### Finding the biaxial strain in the (001) plane that gives MoB (Cmcm) a target in-plane stress

We look for the biaxial strain in the (001) plane that brings the in-plane stress of MoB (Cmcm) to 10.61 GPa, allowing a deviation of 1.00 GPa. Each run uses MACE-MPA-0 in MACE 0.3.16. Keep in mind that the crystal can be computed at -1.6, -0.8, +0.8 and +1.6 % only.

The first run, at +0.8 %, gives 5.36 GPa. It is known that more stretching needs more tensile stress. Since the value so far is too low, this points the search toward +1.6 %, and that setting gives 10.22 GPa. This meets the target of 10.61 GPa within the tolerance, and the search ends.